# Selection of crystals of space group P-43m that contain selenium by shear modulus

Which of 9 crystals of space group P-43m that contain selenium has a shear modulus of 9.52 GPa, within 0.40 GPa? The shear modulus is calculated for one candidate at a time with SevenNet-0 in SevenNet 0.13.0. For each candidate, the mean nearest-neighbour distance from earlier calculations is as follows.

```
candidate	mean nearest-neighbour distance (Å)
Mg4Se3S	2.5294
Zn4Se3S	2.4252
Zn4TeSe3	2.5217
Hg4Se3S	2.6546
Cd4Se3S	2.6261
Zn4Te3Se	2.5880
ZnCd3Se4	2.5768
BaNa3LuSe4	2.8763
Cd4SeS3	2.5932
```

Among crystals of space group P-43m that contain selenium, a larger mean nearest-neighbour distance has mostly gone with a lower shear modulus in earlier results. The choice of candidates follows this rule.

Calculation begins with Zn4Se3S, whose shear modulus is 23.74 GPa. The value is too high. BaNa3LuSe4 is calculated next, because its mean nearest-neighbour distance of 2.8763 Å is larger. The result is 9.46 GPa. This crystal is therefore the one sought, and the search ends.